## Tuning the maximum zone-centre phonon frequency without LO shift of LaIrGe3 (I4mm) through the pressure

We look for the pressure that gives LaIrGe3 (I4mm) a maximum zone-centre phonon frequency without LO shift of 264.48 cm⁻¹, within 0.90 cm⁻¹, using r2SCAN calculations in the unnamed plane-wave code. The available runs cover 0, 2, 4 and 6 GPa and nothing in between.

At 6 GPa, the first calculation yields 270.63 cm⁻¹.
An extreme setting was tried first, and the result was too high. The settings on the far side of it do not exist, so the search turns to 4 GPa. This run gives 264.72 cm⁻¹.
This lies close enough to the target to end the search.